The aim is to find the share of V replaced by Ta at which VB2 (P6/mmm) has a volume per atom of 8.0 Å³, within 0.1 Å³. Method: PET-MAD-S 1.6 in UPET 0.3.1. Runs are possible only at the following settings: 0, 33.3, 66.7 and 100 %.

The first run, at 33.3 %, gives 8.2 Å³. The value is above the target. With one run the direction is unknown, so a second run follows at 100 %. It gives 9.1 Å³.

That step made things worse. At 0 %, on the opposite side, the result is 7.7 Å³. The search ends without a match. The target of 8.0 Å³ falls between the results for 0 % and 33.3 %, which are adjacent settings, and both miss the tolerance. 33.3 % comes closest at 8.2 Å³. Linear interpolation puts the target near 20 %.